### Selecting from crystals that contain bismuth by band gap

This search asks which of 11 crystals that contain bismuth has a band gap of 0.413 eV, within 0.070 eV. We calculate the band gap with SCAN+rVV10 in VASP 6.6.1, one candidate at a time.

Earlier calculations give the mean nearest-neighbour distance of each candidate, listed below.

```
candidate	mean nearest-neighbour distance (Å)
Bi2Te2O (C2/m)	2.8042
In2BiP (P-4m2)	2.6649
BiVO4 (I4_1/amd)	1.8251
In2Bi2Te3S3 (Pm)	2.7475
In4Bi3As (P-43m)	2.7591
InBiTeS2 (Pm)	2.7111
In2BiAs (P-4m2)	2.7255
Bi2Te2Se (R-3m)	3.0525
GaBiSeO6 (P312)	1.8926
TaPb2BiO6 (Pmm2)	2.0797
Bi2TeSe2 (Cm)	2.9307
```

The search draws on a trend from earlier results: crystals that contain bismuth with a larger mean nearest-neighbour distance mostly have a smaller band gap.

First, we calculate In2Bi2Te3S3 and obtain 0.567 eV.

The result exceeds the target. We pick Bi2Te2O, with a larger mean nearest-neighbour distance of 2.8042 Å, and obtain 0.399 eV.

The result falls within the tolerance of the target, so this crystal is the one sought, found after two runs.